PET-OMat-S calculations with UPET 0.3.1 locate the share of Al replaced by Ga giving SrAlSiH (P3m1) a density of 3.840 g/cm³ (tolerance 0.050 g/cm³). The accessible settings are restricted to 0, 25, 50, 75 and 100 %.

The first run, at 100 %, gives 4.085 g/cm³.

The first run, at an extreme setting, gave a value too high, so only settings on one side remain. 50 % is next and gives 3.604 g/cm³.

The linear estimate is about 75 %. Its nearest available setting, 75 %, returns 3.845 g/cm³.

The result lies within tolerance, so the search stops after three runs.

The complete sequence of runs is given in the following table.

```
share replaced (%)  density (g/cm³)
100                           4.085
50                            3.604
75                            3.845
```